## The density of crystals of space group P4mm and the choice of one crystal to match a target

Out of 12 crystals of space group P4mm, the aim was to find one with a density of 4.3 g/cm³, allowing 0.2 g/cm³. Candidates were calculated one after another with PBEsol in GPAW 26.7.0.

The mean atomic mass of each candidate was already known and was listed in the table below.

| candidate | mean atomic mass (u) |
|---|---|
| BaTiS3 | 56.28 |
| MnFeNiPd | 68.97 |
| TiSnPb2O6 | 67.70 |
| Ti2Al3AgRu4 | 68.88 |
| HfSnPb2O6 | 80.76 |
| Ti2Cu5AgW2 | 88.90 |
| RuWSi3Ge | 73.63 |
| YVSi2S2 | 43.36 |
| ZrSnPb2O6 | 72.03 |
| K2Mg2SbP | 46.59 |
| CeYCu4Si2Ge2 | 68.46 |
| TiGaNiRu | 69.34 |

Among crystals of space group P4mm, earlier results showed that the density was mostly higher where the mean atomic mass was higher. The search followed this trend.

The search started with TiGaNiRu. Its density was 8.7 g/cm³. Since the last result was too high, a candidate with a lower mean atomic mass was taken. For YVSi2S2 (43.36 u), 4.4 g/cm³ was obtained. This crystal fell within the tolerance, so the search was complete after two runs.